Among 9 crystals of space group Pm, we seek one whose density of states at the Fermi level equals 0.25 states/eV per atom within 0.01 states/eV per atom. The density of states at the Fermi level is computed with r2SCAN in the unnamed plane-wave code, for a single candidate per run. We took the crystal structures from an earlier relaxation with PBE. For every candidate, the mean atomic mass is known beforehand. It is given in the following table.

| candidate | mean atomic mass (u) |
|---|---|
| Ni3PtSi3Ge | 66.01 |
| Ni2PdPtSi4 | 66.40 |
| CoPtSiGe | 88.68 |
| PdPtIr2Si4 | 99.78 |
| PtIr3Si3Ge | 116.08 |
| Co3PtSi3Ge | 66.10 |
| PdPtSiGe | 100.55 |
| Ti3PtSi3Ge | 61.95 |
| NiPtSiGe | 88.62 |

Among crystals of space group Pm, a higher mean atomic mass mostly goes with a lower density of states at the Fermi level, as earlier results show. We use this to choose which candidate to calculate. We begin with Ni3PtSi3Ge. Result: 0.29 states/eV per atom. That is too high, so a crystal with a higher mean atomic mass is next: Ni2PdPtSi4, with a mean atomic mass of 66.40 u. It gives 0.34 states/eV per atom. Contrary to the rule of thumb, Ni2PdPtSi4 took us further from the target. The mean atomic mass evidently does not decide everything, and the search goes on. Since we are above the target, we move to a higher mean atomic mass. NiPtSiGe, at 88.62 u, gives 0.29 states/eV per atom. From a linear estimate through the two most recent results, the target should lie at a mean atomic mass of about 106.40 u. The next candidate is PdPtSiGe, with 100.55 u, and it gives 0.25 states/eV per atom. This crystal is therefore the one we were looking for, and the search ends after four runs.